# Searching crystals that contain zirconium for a target elastic constant C12

This entry looks for an elastic constant C12 of 35.43 GPa, to within 3.00 GPa, among 12 crystals that contain zirconium, calculating one candidate at a time with PBEsol in VASP. The table below collects the volume per atom of each candidate, known from previous calculations.

| candidate | structure | volume per atom (Å³) |
|---|---|---|
| BaNaZr2O6 | P4/mmm | 14.4 |
| Zr2NbCN2 | P3m1 | 11.6 |
| ZrCdO3 | R32 | 13.2 |
| ZrHfS4 | I-4m2 | 22.7 |
| ZrCoGe2 | P4/nmm | 15.6 |
| Zr3C2 | P-3m1 | 15.3 |
| Ba2ZrSnO6 | Fm-3m | 14.3 |
| Zr2TiC3 | I4/mmm | 11.9 |
| ZrTe | WC type | 23.3 |
| ZrAl2 | P6/mmm | 17.7 |
| Zr3Al3Cu2Rh | P-62m | 16.5 |
| Ba3ZrSn2O9 | P-3m1 | 14.3 |

For crystals that contain zirconium, past results show a larger volume per atom usually together with a lower elastic constant C12. Candidates are picked accordingly.

1. ZrCdO3 is calculated first and gives 149.31 GPa.
2. Too high. Next is ZrHfS4, which has a larger volume per atom (22.7 Å³), giving 35.44 GPa.

Found it. This crystal meets the tolerance after two runs.